Which of 8 crystals of four elements has a formation energy of -0.4096 eV/atom, to within 0.0900 eV/atom? To answer this, candidates are calculated one after another with r2SCAN+rVV10 in the unnamed code. The mean nearest-neighbour distance of each candidate is known from earlier calculations and is listed below.

```
candidate    structure  mean nearest-neighbour distance (Å)
Sn3Pb3Te5S        Pmmm                               3.1227
La2AlFeO6        Fm-3m                               2.0503
SrMnWO6           P312                               1.9637
Sr3Fe2CuO6      P4/mmm                               2.1225
SrAlGaSe4       P4/nbm                               2.5227
In2B4AsN5           Cm                               1.6150
Bi2Sb2Te3S3         Pm                               2.7814
LiBiBr2Cl2        Cmmm                               2.6887
```

Among crystals of four elements, a larger mean nearest-neighbour distance has in earlier results mostly gone with a higher formation energy, and the selection is guided accordingly.

The first calculation, for LiBiBr2Cl2, gives -1.3959 eV/atom.

As the result falls short of the target, the next candidate should have a larger mean nearest-neighbour distance. Sn3Pb3Te5S, at 3.1227 Å, is chosen and yields -0.3850 eV/atom.

This result matches the target within the tolerance, so the crystal is the one being looked for. The search required two runs.